The aim was to find the share of F replaced by H that brings the volume per atom of KF (rock salt) to 20.255 Å³, within 0.200 Å³. I calculated it with PET-OMAD-S in UPET. Calculations are possible at 0, 25, 50, 75 and 100 % only, and at no other setting.

The first run, at 100 %, gives 22.028 Å³. At the extreme setting used first, the result was too high. I therefore turned to the remaining side and ran 75 %, which gives 20.873 Å³.

A straight line through the last two runs reaches the target at about 62 %. The nearest setting available is 50 %, which gives 19.912 Å³. The target of 20.255 Å³ lies between the results for 50 % and 75 %, two neighbouring settings, but neither result is within the tolerance. The closer of the two is 50 %, with 19.912 Å³. A straight line between the two results reaches 20.255 Å³ at about 59 %.

For reference, I give every run in the table below, in the order of calculation.

```
share replaced (%)  volume per atom (Å³)
100                               22.028
75                                20.873
50                                19.912
```